Target: a band gap of 1.64 eV ± 0.01 eV for PtSe2 (single layer). The setting varied is share of Se replaced by S, and each run is a PBE calculation in VASP 6.6.1. The available settings are limited to 33.3, 66.7, 83.3 and 100 %.

At 66.7 %, the starting point, the result is 1.61 eV. Too low so far. To establish the direction, a second point is taken at 83.3 %, which yields 1.68 eV. Between the neighbouring settings 66.7 % and 83.3 % the result passes through 1.64 eV, but no available setting lands within the tolerance. The best is 66.7 %, which gave 1.61 eV. By linear interpolation the target would be reached at about 74 %.